We want to find the share of S replaced by Te that brings the lattice parameter a of ZrSO (P2_13) to 5.93 Å, within 0.02 Å. The lattice parameter a is calculated with PBE, using the unnamed code. Calculations can be run only at the following settings: 0, 25, 50, 75 and 100 %.

Starting at 100 %, the calculation gives 6.09 Å. The starting setting sat at the edge of what is available, and the value it produced is too high. That leaves only settings on one side. Running 50 % next gives 5.93 Å. This is within the tolerance, so the search ends here after two runs.